## Films with (11-20) faces: search for a given ionisation energy

The question was which of 14 films with (11-20) faces has an ionisation energy of 5.520 eV, within 0.050 eV. We calculated the ionisation energy for one candidate at a time with optB88-vdW in VASP. Before these calculations, all structures had already been relaxed with PBEsol. Each candidate's band gap had been calculated earlier. These values are given below.

```
candidate           crystal structure                     film  band gap (eV)
SrZrBi2(11-20)                   R-3m                    4.3 Å           0.75
SiGeSn2(11-20)                    R3m          8.6 Å, H-capped           0.88
ScInN2(11-20)                    P3m1                    3.5 Å           1.46
MgPbSeS(11-20)                    R3m                    4.0 Å           2.48
B2PN(11-20)                       R3m                    8.7 Å           0.33
Al3B5Sb2N10(11-20)                  –   7 Å, Sb at the surface           2.09
Li4CuAuSb2(11-20)                 R3m                   11.3 Å           0.22
Al3B5As2N10(11-20)                  –   7 Å, As at the surface           2.16
Be3Si3SbP5(11-20)                   –  11 Å, Sb at the surface           0.32
Al2CO(11-20)                    P-6m2                    8.6 Å           2.24
GaAlAs2(11-20)                    R3m                   16.0 Å           0.96
In3As2P(11-20)                   P3m1                    8.5 Å           0.91
BeSiP2(11-20)                       –   11 Å, P at the surface           0.25
AlBN2(11-20)                        –   7 Å, Al at the surface           2.08
```

Earlier results for films with (11-20) faces showed that those with a larger band gap mostly have a higher ionisation energy. This guided the choice of candidates.

We started with SrZrBi2(11-20), which gave 4.348 eV. Since the result was too low, we chose MgPbSeS(11-20), with a larger band gap (2.48 eV). Its result was 5.511 eV. This crystal met 5.520 eV, which ended the search after two runs.